# Choosing a crystal with a set longitudinal speed of sound from a group of crystals of space group Fm-3m

I wanted to find out which of 10 crystals of space group Fm-3m had a longitudinal speed of sound of 3.590 km/s, within 0.200 km/s. The candidates were calculated one at a time with LDA in GPAW.

Earlier calculations had given the volume per atom for each candidate, as shown in the following table.

\begin{tabular}{lr}
\hline
candidate & volume per atom (Å³) \\
\hline
Sr2TiSnO6 & 12.198 \\
Sc6InSnB2 & 18.990 \\
Ba2TiSnO6 & 12.918 \\
K2TeCl6 & 25.742 \\
Cs2NbSbO6 & 13.340 \\
Li6MgCl8 & 16.610 \\
Rb2TeCl6 & 26.612 \\
Ca2NbAlO6 & 10.874 \\
Cs2TeCl6 & 28.130 \\
Cs2NaBiF6 & 17.775 \\
\hline
\end{tabular}

The choice was guided by earlier results for crystals of space group Fm-3m, in which a larger volume per atom was mostly found together with a lower longitudinal speed of sound. The first calculation was for Cs2NbSbO6, and the result was 6.871 km/s. Because the result was too high, the search turned to a larger volume per atom. K2TeCl6, with a volume per atom of 25.742 Å³, gave 3.527 km/s. This was the crystal that was being looked for, so the search ended.